**Selecting from crystals of space group Cm by effective hole mass**

The question is which of 13 crystals of space group Cm reaches an effective hole mass of 0.114 mₑ, within 0.020 mₑ. We answer it by calculating one candidate after the other with SCAN in VASP. The atomic positions and cell shapes come from an earlier relaxation with r2SCAN. We start from values of minimum direct gap that were already calculated for every candidate:

```
candidate   minimum direct gap (eV)
AlGa2As2P                       1.6
Be5HgTe6                        2.0
Mg7Te5SeS                       2.7
Zn3SeS2                         2.2
ScAlN2                          3.8
Cd5HgTe6                        0.6
Zn2SeS                          2.1
ZnHgS2                          0.8
AlIn3B2N6                       1.0
Zn5HgSe2S4                      1.3
Zn5HgTe6                        1.0
AlGa2SbAs2                      0.7
GaAl3N4                         4.1
```

A useful guide comes from earlier results for crystals of space group Cm. Those with a larger minimum direct gap mostly have a larger effective hole mass, so we pick candidates with this in mind.

Starting with ZnHgS2, we obtain 0.290 mₑ.

Since we are above the target, we choose a crystal with a smaller minimum direct gap. Cd5HgTe6, at 0.6 eV, gives 0.122 mₑ.

The search is finished, since this crystal comes close enough to 0.114 mₑ. It took two runs.